Finding the biaxial strain in the (0001) plane that gives BeO (wurtzite) its wanted strain normal to the plane

For BeO (wurtzite), we search for the biaxial strain in the (0001) plane that yields a strain normal to the plane of −0.43 % within 0.03 %, running PBE calculations in SIESTA 5.4.2. Runs are available at -1, -0.5, +0.5 and +1 % and at no other settings.

Starting at −0.5 %, we find 0.72 %. The search now has a value that is too high. Because a crystal that is stretched in a plane usually gets thinner across it, it turns to +0.5 %, and this run produces −0.35 %. The direction is right, but the step falls short. At +1 %, further along, we obtain −0.43 %. The value now falls within the tolerance, which ends the search after three runs.